The question to be answered is which of 10 crystals of three elements has a band gap of 0.874 eV, within 0.200 eV. The band gap is calculated for one candidate at a time with HSE06 in VASP. The calculations were performed on structures previously relaxed with PBEsol.

Below, each candidate is listed together with its known mean atomic mass.

| candidate | structure | mean atomic mass (u) |
|---|---|---|
| CdSnO3 | C2/m | 56 |
| LaScO3 | P6_3/mmc | 46 |
| Hg2PCl | P3m1 | 117 |
| BiSbTe4 | C2/m | 140 |
| V4FeS8 | F-43m | 40 |
| Pt2BrN | P-4m2 | 121 |
| TiCdP2 | R3m | 56 |
| ZrPb2O6 | P-3m1 | 67 |
| Al2CuSe4 | spinel | 62 |
| Mg2SeS | P-4m2 | 40 |

For crystals of three elements, earlier results indicate that the band gap is mostly smaller where the mean atomic mass is higher. This trend is used in choosing the next candidate. The first candidate chosen is LaScO3. Its band gap is calculated as 4.916 eV. This is too high, so a crystal with a higher mean atomic mass is taken next: Pt2BrN, whose mean atomic mass is 121 u. It gives 0.000 eV. A straight line through the last two results puts the target at a mean atomic mass of about 108 u. Of the remaining candidates, Hg2PCl comes nearest (117 u), and it gives 0.000 eV. As the result is too low, ZrPb2O6 is taken next, its mean atomic mass of 67 u being lower. The calculation gives 0.913 eV. Since the target of 0.874 eV is met within the tolerance, this crystal is taken as the answer.